Out of 10 crystals of space group R3m that contain arsenic, we want the one with an elastic constant C11 of 242.05 GPa, within 2.00 GPa. Calculations use PBE in VASP and treat one candidate at a time. Previous calculations have already given the volume per atom of all candidates, summarised below.

| candidate | volume per atom (Å³) |
|---|---|
| In4SbAsP2 | 29.64 |
| Al4Sb2AsP | 26.05 |
| Al4GaAs4P | 23.02 |
| Ga4SbAsP2 | 23.76 |
| Ga3B2SbAs4 | 20.81 |
| Ga2In3AsP4 | 24.80 |
| Al5SbAs3P | 24.23 |
| Ga2In3Sb4As | 32.52 |
| Al4SbAsP2 | 23.67 |
| Zr2Co2SbAs | 17.76 |

For crystals of space group R3m that contain arsenic, earlier results suggest a simple rule: a larger volume per atom usually means a lower elastic constant C11. We let this rule steer the search.

Our first candidate, Al4SbAsP2, gives 125.80 GPa. The result is below target, so Zr2Co2SbAs, with a smaller volume per atom of 17.76 Å³, is next. It gives 242.68 GPa. So this is the crystal we were looking for.